# Tuning the maximum zone-centre phonon frequency without LO shift of SnSe (rock salt) through the biaxial strain in the (001) plane

In this exercise we ask at which biaxial strain in the (001) plane the maximum zone-centre phonon frequency without LO shift of SnSe (rock salt) reaches 38.94 cm⁻¹, within 1.00 cm⁻¹. We answer the question with PBEsol calculations in VASP 6.6.1. Only -0.8, 0, +0.8 and +1.6 % are available as settings for the runs, and any answer must be chosen from among them.

The first calculation, at 0 %, yields 41.32 cm⁻¹. The value lies above the target. Since one run does not show the direction, we try −0.8 % next, which gives 54.54 cm⁻¹. The direction was wrong, so we move to the other side, to +1.6 %. The result is 35.21 cm⁻¹. A linear estimate from the last two runs puts the target at roughly +1.14 %. The nearest setting available is +0.8 %, which gives 38.59 cm⁻¹. This result is within the tolerance, which completes the search.